**Screening crystals that contain scandium for a chosen effective hole mass**

Calculations with PBE in VASP, one candidate at a time, are to find which of 15 crystals that contain scandium has an effective hole mass of 1.19 mₑ within 0.03 mₑ. All structures used here had previously been relaxed with PBEsol.

The table below lists the band gap of every candidate, taken from earlier calculations.

\begin{tabular}{lrr}
\hline
candidate & structure & band gap (eV) \\
\hline
YScO3 & P3m1 & 3.69 \\
Sc3Al2InN6 & C2/m & 0.83 \\
ScInSiGeO7 & P1 & 3.43 \\
YSc2In2N5 & R-3m & 1.33 \\
YSc2InN4 & Cmme & 0.73 \\
Li2ScInO4 & I-4m2 & 3.06 \\
Sc2AlN3 & P-3m1 & 0.36 \\
YScAlN3 & I4mm & 0.36 \\
Sc3Ga2InN6 & Cm & 1.27 \\
Sc2Cd3O6 & R3m & 1.03 \\
Y3ScGa4In4N12 & P3m1 & 1.28 \\
Sc5InN6 & C2/m & 0.63 \\
ScInN2 & R-3m & 1.89 \\
CsRbScTlCl6 & F-43m & 3.28 \\
Sc2GaInO6 & P-6m2 & 2.45 \\
\hline
\end{tabular}

Among crystals that contain scandium, a larger band gap has mostly come with a larger effective hole mass in earlier results, which guides the selection.

For Y3ScGa4In4N12, the first candidate, the effective hole mass comes out as 0.71 mₑ.

This result is too low, so a crystal with a larger band gap is taken next: Sc2GaInO6, with a band gap of 2.45 eV. It gives 1.20 mₑ.

The result meets the target of 1.19 mₑ within the tolerance, so this is the crystal sought.